Which of 10 crystals of space group I4/m that contain oxygen has a maximum zone-centre phonon frequency without LO shift of 711.8 cm⁻¹, within 4.0 cm⁻¹? The maximum zone-centre phonon frequency without LO shift was calculated for one candidate at a time with MACE-MPA-0 in MACE. The following table lists the mean nearest-neighbour distance of each candidate, taken from earlier calculations.

```
candidate  mean nearest-neighbour distance (Å)
Ca2LaTaO6                                 2.14
Sr2TiNbO6                                 2.14
ZrTiPb2O6                                 2.14
Sr2ZrNbO6                                 2.18
LaLu2AlO6                                 2.01
Sr2HfNbO6                                 2.18
Ca2RuSnO6                                 2.11
Sr2YSbO6                                  2.16
HfSnPb2O6                                 2.20
Ba2ZrPbO6                                 2.27
```

In earlier results for crystals of space group I4/m that contain oxygen, crystals with a larger mean nearest-neighbour distance have mostly shown a lower maximum zone-centre phonon frequency without LO shift. This observation is used to choose among the candidates.

A first calculation on Sr2TiNbO6 yields 704.0 cm⁻¹.

The value lies below the target. Ca2RuSnO6, whose mean nearest-neighbour distance is smaller at 2.11 Å, is therefore calculated next and gives 709.8 cm⁻¹.

This crystal meets the target within the tolerance and is the one sought.